This record addresses the following question: which of 13 crystals of space group C2 that contain oxygen has a band gap of 6.97 eV, within 0.10 eV? The band gap is calculated for one candidate at a time with r2SCAN in GPAW. All calculations start from structures previously relaxed with PBE.

The mean atomic mass, known for all candidates, is given in the table below.

```
candidate   mean atomic mass (u)
LiScAs2O7                   28.5
SnCO4                       32.5
ScInSi2O7                   29.8
GeCO4                       24.8
SnSiO4                      35.1
Li2HfMoO6                   38.4
ScInGe2O7                   37.9
LiTaNbAgO6                  48.5
Au2AsPO8                    52.3
KLiTaNbO6                   41.6
Si3GeO8                     23.7
SiCO4                       17.3
SiO2                        20.0
```

The search draws on a tendency seen in earlier results for crystals of space group C2 that contain oxygen, where those with a higher mean atomic mass mostly have a smaller band gap.

1. For SnSiO4, the first crystal calculated, the band gap is 3.14 eV.
2. Too low, so the search moves to a lower mean atomic mass. SiO2, with 20.0 u, gives 6.45 eV.
3. A straight line through the last two results puts the target at a mean atomic mass of about 17.6 u. Of the remaining candidates, SiCO4 comes nearest (17.3 u) and gives 6.98 eV.

As the result falls within the tolerance, this crystal is the one the search was for.